Which pressure brings the mean nearest-neighbour distance of KIn9Co2 (P6/mmm) to 2.818 Å, within 0.002 Å? The answer is sought with PBE in VASP. Calculations are available only at the following settings: 0, 0.5, 1 and 2 GPa.

We start at 0 GPa and obtain 2.821 Å. So far the result is too high. It is known that pressure usually brings the atoms closer together. The search therefore continues with 0.5 GPa and obtains 2.813 Å. Neither 0 GPa nor 0.5 GPa gives a result within the tolerance, although the target of 2.818 Å falls between them and no setting lies in between. Of the two, 0 GPa comes closer, with 2.821 Å. A straight line through both results meets the target at roughly 0.19 GPa.